A set maximum zone-centre phonon frequency without LO shift sought among crystals that contain mercury

Of 12 crystals that contain mercury, one was sought with a maximum zone-centre phonon frequency without LO shift of 403 cm⁻¹, within 8 cm⁻¹. The maximum zone-centre phonon frequency without LO shift was calculated candidate by candidate, using Stillinger-Weber in LAMMPS 22 Jul 2025.

Values of mean nearest-neighbour distance from earlier calculations, one per candidate:

| candidate | structure | mean nearest-neighbour distance (Å) |
|---|---|---|
| Zn5Hg3S8 | P3m1 | 2.371 |
| Hg4TeSe3 | Cm | 2.654 |
| Zn2Cd3Hg3Se8 | Cmm2 | 2.537 |
| Zn2Hg2Te2SeS | Pmm2 | 2.517 |
| Zn2Hg3Se2S3 | R3m | 2.450 |
| ZnHg2S3 | I-4m2 | 2.446 |
| ZnHg2Te2S | Imm2 | 2.598 |
| Zn5Hg2SeS6 | R3m | 2.379 |
| Zn3CdHgTe5 | Cm | 2.676 |
| ZnHgTeSe | Pmm2 | 2.566 |
| Cd5HgTeSe5 | P3m1 | 2.633 |
| Cd2HgSe2S | Imm2 | 2.580 |

Earlier results for crystals that contain mercury showed that those with a larger mean nearest-neighbour distance mostly had a lower maximum zone-centre phonon frequency without LO shift. This guided the choice of candidates.

1. The search began with Zn5Hg2SeS6. Result: 458 cm⁻¹.
2. To bring the value down toward the target, a larger mean nearest-neighbour distance was tried: ZnHg2S3, at 2.446 Å, which gave 435 cm⁻¹.
3. A linear estimate gave a mean nearest-neighbour distance of about 2.539 Å for the target. Among the remaining crystals, Zn2Cd3Hg3Se8 (2.537 Å) came nearest. It gave 295 cm⁻¹.
4. The last two results, joined by a straight line, placed the target near a mean nearest-neighbour distance of 2.467 Å. The nearest candidate left, Zn2Hg3Se2S3 at 2.450 Å, was run next and gave 407 cm⁻¹.

Its result lay within the tolerance, so this was the crystal looked for. The search ended after four runs.